LiInO2 (R-3m): finding the strain along [0001] under uniaxial stress that gives the wanted maximum zone-centre phonon frequency without LO shift

At which strain along [0001] under uniaxial stress does the maximum zone-centre phonon frequency without LO shift of LiInO2 (R-3m) come to 480.1 cm⁻¹, within 0.4 cm⁻¹? We run PBE+D3(BJ) calculations in CP2K 2026.2 to find out. We restrict the search to -1.5, -0.75, 0, +0.75 and +1.5 %, since the setup allows runs at these settings only.

The first run, at 0 %, gives 478.2 cm⁻¹. Since the value is too low and one point gives no direction, we make a second run at −0.75 %. It yields 480.0 cm⁻¹. This lies within the tolerance, and the search closes after two runs.